# Strain along [110] under uniaxial stress as a control parameter for the uniaxial stress of NbAsO5 (P4/nmm)

For NbAsO5 (P4/nmm), the strain along [110] under uniaxial stress is sought at which the uniaxial stress comes to 1.45 GPa, with a tolerance of 0.30 GPa. Each run is a PBE calculation in VASP. Calculations are available only at -2, -1, +1 and +2 %.

Beginning at -1 %, the calculation returns -1.30 GPa. So far the value is too low. It is known that more stretching needs more tensile stress. The next run accordingly used +1 % and obtained 1.33 GPa. This satisfies the tolerance around the target 1.45 GPa, and the search concludes after two runs.